The aim was to find the pressure at which the density of Sb (R-3m) reached 6.931 g/cm³, within 0.010 g/cm³. This was done with LDA calculations in SIESTA. Runs could be performed only at 0, 0.5, 1 and 2 GPa.

The first value obtained, at 0 GPa, was 6.793 g/cm³. The value so far was too low. Since pressure raises the density, the next run used 0.5 GPa, which gave 6.864 g/cm³. A linear estimate from the last two runs put the target at about 0.97 GPa, so the next run was made at the nearest available setting, 1 GPa. It gave 6.931 g/cm³. This was within the tolerance, and the search ended there.

Each run described above appears in the table below, ordered by when it was made.

\begin{tabular}{lr}
\hline
pressure (GPa) & density (g/cm³) \\
\hline
0 & 6.793 \\
0.5 & 6.864 \\
1 & 6.931 \\
\hline
\end{tabular}